The question is at which biaxial strain in the (001) plane the density of SiGe (Pmm2) reaches 3.581 g/cm³, within 0.004 g/cm³. Calculations with GFN1-xTB in tblite answer it. Calculations are available only at 0, +0.8, +1.6 and +2.4 %, so the answer must be chosen from these settings.

At +1.6 %, the starting point, the result is 3.556 g/cm³.

Because stretching a crystal usually lowers its density, a value that is too low calls for a move to 0 %. That setting gives 3.611 g/cm³.

A linear estimate places the target at about +0.87 %. At +0.8 %, the nearest available setting, the result is 3.583 g/cm³.

The target of 3.581 g/cm³ is thereby reached within the tolerance, after three runs in total.